Which biaxial strain in its plane gives GeSb2Se4 (single layer) the wanted film height

The question for GeSb2Se4 (single layer) is which biaxial strain in its plane gives a film height of 10.36 Å within 0.02 Å. Runs with rev-vdW-DF2 in Quantum ESPRESSO 7.5 settle it. The setting can take the values -2, -1, 0, +1 and +2 %, and runs at intermediate settings are not possible.

We start at +2 % and obtain 10.32 Å. Run one was made at the edge of the available settings. Its value was too low, which leaves settings on one side only. Setting 0 % comes next and gives 10.53 Å. With the target bracketed by 0 % and +2 %, we choose +1 % in between and obtain 10.43 Å. No setting meets the tolerance. The target of 10.36 Å lies between the results for +1 % and +2 %, which are neighbouring settings, but neither is close enough. The nearer one is +2 %, with 10.32 Å. A straight line between the two results reaches the target at about +1.6 %.